The question is at which biaxial strain in the (110) plane the volume per atom of Ti2SnPbO6 (P4mm) comes to 13.204 Å³ to within 0.020 Å³. It is answered by calculations with PBEsol in VASP. Only the settings -1.5, -0.75, 0, +0.75 and +1.5 % are available for the calculations.

First setting: +0.75 %. Result: 13.078 Å³. The current result is too low. It is known that stretching a crystal usually gives it more volume, so the search moves to +1.5 %, where the value is 13.200 Å³. The value is within the tolerance, which ends the search after two runs.